## Tuning the volume per atom of SrTaNb2O6 (Amm2) by strain along [001] under uniaxial stress

Using LDA in VASP 6.6.1, we search for the strain along [001] under uniaxial stress that gives SrTaNb2O6 (Amm2) a volume per atom of 12.343 Å³, within 0.010 Å³. Calculations were possible only at -1.6, -0.8, 0, +0.8 and +1.6 %.

We start at 0 %, which gives 12.292 Å³. The value so far is too low. Since stretching a crystal usually gives it more volume, the next setting should lie on the side that corrects this, so we try +1.6 %, which gives 12.399 Å³. From the last two runs, a linear estimate gives about +0.76 %. We take the nearest available setting, +0.8 %, and obtain 12.346 Å³. With this result inside the tolerance, we can stop the search.